Calculations with PBE+D3(BJ), run in VASP, are used here to find the biaxial strain in the (0001) plane that brings the density of MoS2 (P6_3/mmc) to 5.22 g/cm³ within 0.01 g/cm³. The search is confined to -1.5, -1, -0.5 and 0 %, as these are the only settings at which runs can be made.

The first run, at 0 %, gives 5.13 g/cm³.

It is well established that stretching a crystal usually lowers its density. Given that the current value is too low, -0.5 % is the natural next choice, and it yields 5.17 g/cm³.

A straight line through the last two runs reaches the target at about -1.12 %. The nearest available setting is -1 %, which gives 5.22 g/cm³.

That is within the tolerance, so the search ends after three runs.